A target formation energy among crystals of space group R3c

Calculations with r2SCAN, run in VASP, are used here to find which of 9 crystals of space group R3c has a formation energy of -2.7582 eV/atom, within a tolerance of 0.1000 eV/atom, testing one candidate at a time.

Here is the volume per atom for each candidate, as found in earlier calculations.

| candidate | volume per atom (Å³) |
|---|---|
| CsGeF3 | 21.5 |
| TiIrO3 | 10.8 |
| Ag3PO4 | 13.6 |
| Ag3AsSe3 | 23.9 |
| CsPbF3 | 22.0 |
| TiMnO3 | 10.7 |
| Ag3AsO3 | 14.2 |
| Ag3AsS3 | 21.7 |
| YScO3 | 12.9 |

Among crystals of space group R3c, a larger volume per atom has mostly gone together with a higher formation energy in earlier results, and the search makes use of this.

First in line is Ag3PO4, with a result of -1.2594 eV/atom. This is too high, so the next candidate should have a smaller volume per atom: TiIrO3, with 10.8 Å³. It gives -1.8655 eV/atom. Too high, so we move to a smaller volume per atom. The choice is TiMnO3, whose volume per atom is 10.7 Å³, and its result is -2.8312 eV/atom. With -2.8312 eV/atom, TiMnO3 meets the target of -2.7582 eV/atom. The search took three runs.